The question here is at which pressure the lattice parameter a of ZrO2 (P4_2/nmc) reaches 3.51 Å, within 0.01 Å. We answer it with calculations using SCAN+rVV10 in VASP 6.6.1. Results can be looked up for the settings 0, 5, 10, 15 and 20 GPa, but not for any intermediate setting.

The search begins with a run at 10 GPa. The result is 3.55 Å. At this point the result is too high. It is known that pressure usually shortens the lattice parameters. The search therefore continues with 15 GPa, and the value becomes 3.53 Å. A straight line through the last two runs reaches the target at about 20.0 GPa. The nearest setting available is 20 GPa, which gives 3.51 Å. This meets the target within the tolerance. In total the search took three runs.